The question here is which of 11 crystals of space group P-3m1 has a density of 6.507 g/cm³, within 0.300 g/cm³. The density is calculated with LDA in GPAW, one candidate at a time.

The mean atomic mass of each candidate is already known and is listed below.

| candidate | mean atomic mass (u) |
|---|---|
| Ga2Ge2S5 | 49.45 |
| YAl2Si2 | 39.81 |
| SrZn2N2 | 49.28 |
| BeS | 20.54 |
| Sc3Rh2Ru | 73.63 |
| TiAlWC | 67.67 |
| Zr3C2 | 59.54 |
| HfMoC2 | 74.62 |
| Si3H | 21.32 |
| Al2SeS | 41.25 |
| Sc2GaInO6 | 37.04 |

The choice was guided by earlier results for crystals of space group P-3m1, where those with a higher mean atomic mass mostly had a higher density. The first candidate was Sc3Rh2Ru, with a density of 7.853 g/cm³. Too high, so the search moved to a lower mean atomic mass. The next candidate, TiAlWC with 67.67 u, gave 8.674 g/cm³. With TiAlWC, the result went the wrong way, which shows that the mean atomic mass doesn't decide everything. I continued the search. Since the result is above the target, I moved to a lower mean atomic mass and took Ga2Ge2S5 (49.45 u), which gave 4.505 g/cm³. Drawing a straight line through the last two results, the target should lie near a mean atomic mass of 58.20 u. The closest remaining candidate is Zr3C2 (59.54 u), which gave 6.638 g/cm³. Since that is close enough to 6.507 g/cm³, this crystal is the one the search was meant to find, and the search ends after four runs.